### Finding the pressure at which PbBi2Te4 (I-4m2) reaches a target lattice parameter a

Calculations with MACE-MPA-0 in MACE are used to find the pressure at which the lattice parameter a of PbBi2Te4 (I-4m2) equals 6.39 Å to within 0.01 Å. Within this work, runs are possible at 0, 1.5, 3 and 6 GPa and at no other settings.

Starting at 6 GPa, the calculation gives 6.16 Å.

It is known that pressure usually shortens the lattice parameters. With the present value too low, the next run therefore uses 3 GPa, which yields 6.25 Å.

The last two runs, joined by a straight line, place the target at about -1.7 GPa. At 0 GPa, the nearest setting to that, the result is 6.38 Å.

With this value inside the tolerance, the search is complete after three runs.